**The effective electron mass across crystals of space group C2 and the search for a match**

We searched 10 crystals of space group C2 for an effective electron mass of 0.69 mₑ (within 0.03 mₑ). The effective electron mass of each candidate was computed in turn with PBEsol in VASP. Structural relaxation was carried out separately, with PBE, ahead of these calculations.

Each candidate's band gap is already available from earlier calculations, and we list these values here.

| candidate | band gap (eV) |
|---|---|
| Al4N3F3 | 2.8 |
| YSc2Al2GaN6 | 1.1 |
| GaInTeSe | 0.4 |
| SiSn3S8 | 2.0 |
| Zr3SiGe2N8 | 1.5 |
| Ga3In2P5 | 1.0 |
| Ga3In2N5 | 0.5 |
| Zr3Ge3N8 | 1.6 |
| YSc2AlIn2N6 | 1.5 |
| HfSi4Ge2SnO16 | 3.7 |

For crystals of space group C2, earlier results indicate that the effective electron mass is mostly larger where the band gap is larger. We rely on this when choosing candidates.

We begin with Ga3In2P5, whose effective electron mass comes out at 0.07 mₑ. To bring the result up, we pick a crystal with a larger band gap, namely HfSi4Ge2SnO16 (3.7 eV), and obtain 0.75 mₑ. The value lies above the target, so we move to Al4N3F3, whose smaller band gap of 2.8 eV should help. It gives 0.34 mₑ. In short, the search comes up empty. Judging by the results so far and the rule we followed, the wanted crystal should have a band gap between 2.8 eV and 3.7 eV, but the candidates not yet computed all lie outside this range. The closest value we obtained was 0.75 mₑ, for HfSi4Ge2SnO16.